Which strain along [11-20] under uniaxial stress gives SiC (P6_3mc) a mean nearest-neighbour distance of 1.864 Å, within 0.001 Å? Runs with PET-MAD-S 1.6 in UPET settle this. Calculations can only be run at the following settings: -3, -1.5, 0, +1.5 and +3 %.

A first calculation at +3 % yields 1.888 Å. The value so far is too high. Since stretching a crystal usually moves its atoms apart, the next setting to try is 0 %, which gives 1.886 Å. Not far enough yet. Going on to -3 % gives 1.864 Å. This falls within the tolerance, which ends the search.